Calculations with PET-OMat-S in UPET are used to find the share of Pd replaced by Pt at which the transverse speed of sound of CrPd4 (I4/m) equals 2.329 km/s to within 0.010 km/s. Within this work, runs are possible at 0, 25, 62.5, 75 and 100 % and at no other settings.

Starting at 25 %, the calculation gives 2.279 km/s.
Since the value is too low and one run alone cannot show the direction, a second run follows at 75 %, giving 2.195 km/s.
Going the other way, the next run is at 0 % and gives 2.333 km/s.
The tolerance is satisfied at this point, which concludes the search.
Exactly 2.329 km/s would follow, by interpolation between the runs, at about 1.9 %.